For GaAuSe2 (P3m1), the question is what pressure gives a volume per atom of 26.882 Å³, within 0.080 Å³. Runs at different settings were calculated in SIESTA with PBE. It should be kept in mind that runs are possible only at 0, 1, 2 and 3 GPa.

The value at 0 GPa, the first setting tried, is 27.427 Å³. At this stage the value is too high. Since pressure lowers the volume per atom, the search moved to 2 GPa, and the calculation there gave 26.318 Å³.

A linear estimate from the last two runs gives about 1.0 GPa. The next run is therefore made at 1 GPa, the nearest available setting, and gives 26.831 Å³. This result is close enough to the target of 26.882 Å³, and the search stops after three runs.